Selecting from films that contain nitrogen by electron affinity

The task is to find a crystal with an electron affinity of 0.92 eV, within 0.10 eV, among 12 films that contain nitrogen. The electron affinity of each candidate is computed separately with HSE06@PBE in GPAW. These calculations start from structures relaxed with PBEsol.

For each candidate, the band gap from earlier calculations is:

| candidate | crystal structure | film | band gap (eV) |
|---|---|---|---|
| AlBN2(11-20) | R3m | 5.7 Å | 3.898 |
| Ga3As2N(10-10) | – | 10 Å, N at the surface | 0.484 |
| Al2B3N5(100) | C2 | 9.4 Å | 4.949 |
| AlGaInN3(010) | Cm | 6.5 Å | 2.331 |
| Si2N2O(110) | Cmc2_1 | 18.8 Å | 5.294 |
| ZrSiN2F2(010) | – | 7 Å, F at the surface | 4.066 |
| Sn3N4(0001) | P6_3/m | 5.2 Å | 0.994 |
| SiGeN2O(001) | P2_1 | 9.6 Å | 4.135 |
| NaN3(100) | C2/m | 8.9 Å | 5.414 |
| InAlN2(11-20) | R3m | 4.9 Å | 1.561 |
| Ge2N2O(110) | Cmc2_1 | 4.9 Å | 3.245 |
| Ga5InN6(10-10) | P31m | 4.9 Å | 2.336 |

Earlier results for films that contain nitrogen show that those with a larger band gap mostly have a smaller electron affinity. This guides the choice of the next candidate.

The first candidate is SiGeN2O(001). Its electron affinity comes out as 3.30 eV.

This result is too high. A crystal with a larger band gap is tried next. That is NaN3(100), with a band gap of 5.414 eV. It gives 0.89 eV.

This is the required crystal. The search took two runs.